Goal: an ionisation energy of 7.12 eV, within 0.10 eV. Candidates: 13 films with (001) faces. Method: HSE06@PBE in GPAW 26.7.0, one candidate per run. The structures used here come from an earlier relaxation with PBE. Earlier calculations give the band gap of each candidate:

```
candidate         crystal structure                     film  band gap (eV)
CdAs(001)                      Pbca                    4.1 Å            1.6
SiGe2(001)                     Cmcm          9.9 Å, H-capped            1.1
MgS(001)                          –  10 Å, Mg at the surface            4.0
ZrSO(001)                     P2_13                    8.6 Å            3.3
SrTe2(001)                     Pa-3                   15.9 Å            2.3
Mg3Si3Se2O7(001)                  –   7 Å, Se at the surface            2.0
AlGaO3(001)                    C2/m                   11.2 Å            3.1
Na2SO4(001)                    Fddd                   12.5 Å            6.5
Ge(001)                    P4_32_12          5.3 Å, H-capped            2.5
Li2CO3(001)                    C2/c                    5.8 Å            6.7
Mg2ZnO3(001)                   Immm                   18.1 Å            3.1
Ga2Ge2O7(001)                  C2/c                   13.9 Å            4.4
KF(001)                   rock salt                   10.8 Å            7.1
```

Earlier results for films with (001) faces show that a larger band gap mostly goes with a higher ionisation energy. This guides the choice.

We calculate Ge(001) first. It gives 5.60 eV. Since the result is too low, we choose a crystal with a larger band gap. This is Ga2Ge2O7(001), at 4.4 eV. Its result is 8.74 eV. From a straight line through the two most recent points, a band gap of about 3.4 eV is expected to meet the target. Among those left, ZrSO(001) (3.3 eV) is nearest, and its result is 5.67 eV. A straight line through the last two results reaches the target at a band gap near 3.8 eV. The closest candidate still left is MgS(001) (4.0 eV), which gives 6.27 eV. The search ends here without a match. The results so far and the search rule place the wanted band gap between 4.0 eV and 4.4 eV. No untried candidate falls in that range. The closest result is that of MgS(001), at 6.27 eV.